For LaMnPS (P4/nmm), we look for the pressure at which the mean nearest-neighbour distance equals 2.4921 Å within 0.0030 Å. Each run uses PBEsol in VASP. Our calculations admit no settings other than 0, 4, 8 and 12 GPa.

A first calculation at 0 GPa returns 2.5528 Å. The value so far is too high. Since pressure usually brings the atoms closer together, the next run moves to 8 GPa, which gives 2.5100 Å.

A linear estimate from the last two runs places the target near 11.3 GPa. We run at 12 GPa, the closest available setting, and obtain 2.4916 Å. Here the result reaches the target of 2.4921 Å within the tolerance, and the search ends.